Which of 14 crystals that contain nitrogen has a band gap of 4.1 eV, within 0.2 eV? The band gap is calculated for one candidate at a time, with r2SCAN in VASP. The table below lists the mean nearest-neighbour distance of every candidate, taken from earlier calculations.

| candidate | structure | mean nearest-neighbour distance (Å) |
|---|---|---|
| Hf5NbN6 | P-3m1 | 2.2368 |
| ZrTa2N3 | P-3m1 | 2.2119 |
| ZrHf2CN2 | Pm | 2.2713 |
| SrC2S2N2 | C2/c | 1.5194 |
| TaNb2N3 | P2_1/m | 2.1874 |
| SrGe6N8 | Imm2 | 1.8838 |
| Y2ScInN4 | I4/mmm | 2.3289 |
| Y2ScAl8InN12 | Cm | 1.9353 |
| In2TeN | Imma | 2.4090 |
| Sc2AlIn3N6 | Amm2 | 2.1736 |
| GaBAsN | Pmn2_1 | 1.7955 |
| Al2GaN3 | Imm2 | 1.8964 |
| Zr2MoN3 | I4/mmm | 2.1972 |
| In2BN3 | P3m1 | 1.8577 |

For crystals that contain nitrogen, earlier results indicate that a larger mean nearest-neighbour distance mostly goes with a smaller band gap, and the choice of candidates is guided by this. For Al2GaN3, taken first, the result is 3.8 eV. Since the value lies below the target, In2BN3 follows, with its smaller mean nearest-neighbour distance of 1.8577 Å. It yields 0.5 eV. The calculation for In2BN3 does not follow the rule of thumb, since it moved away from the target. The mean nearest-neighbour distance alone is therefore not decisive, and the search continues. Since the value lies below the target, SrC2S2N2 follows, with its smaller mean nearest-neighbour distance of 1.5194 Å. It yields 4.2 eV. This crystal is therefore the one that was sought, and the search ends here.